The density of HfTiB2 (Pmc2_1) depends on the biaxial strain in the (001) plane. Target: 9.363 g/cm³, tolerance 0.040 g/cm³. Each run is a PBEsol calculation in VASP 6.6.1. Runs are possible at -4.5, -3, -1.5 and 0 % only.

We begin at 0 % and get 8.886 g/cm³. The last result was too low. The next step follows because stretching a crystal usually lowers its density. It is -3 %, which gives 9.288 g/cm³. Right direction, too small a step. We go on to -4.5 %. Result: 9.496 g/cm³. The search ends without a match. -4.5 % and -3 % are neighbours, and their results bracket 9.363 g/cm³. Both miss the tolerance. The closest is -3 % at 9.288 g/cm³. Linear interpolation puts the target near -3.5 %.